Adjustment of share of Cu replaced by Ag to reach a chosen mean nearest-neighbour distance for CdCu2SnSe4 (I-42m)

For CdCu2SnSe4 (I-42m), the share of Cu replaced by Ag is sought at which the mean nearest-neighbour distance comes to 2.459 Å, with a tolerance of 0.002 Å. Each run uses PBEsol as implemented in GPAW. The available runs are restricted to the settings 0, 25, 50, 75 and 100 %.

The first run, at 50 %, gives 2.470 Å. This is above the target, and a single run does not show in which direction to move. A second run is therefore made at 75 %. It gives 2.525 Å. Since the last step increased the distance to the target, the setting is changed to 25 %, on the opposite side. The result is 2.458 Å. The result agrees with the target of 2.459 Å within the tolerance, so no further run is needed.

A record of all runs, in the sequence performed, is given in the table below.

| share replaced (%) | mean nearest-neighbour distance (Å) |
|---|---|
| 50 | 2.470 |
| 75 | 2.525 |
| 25 | 2.458 |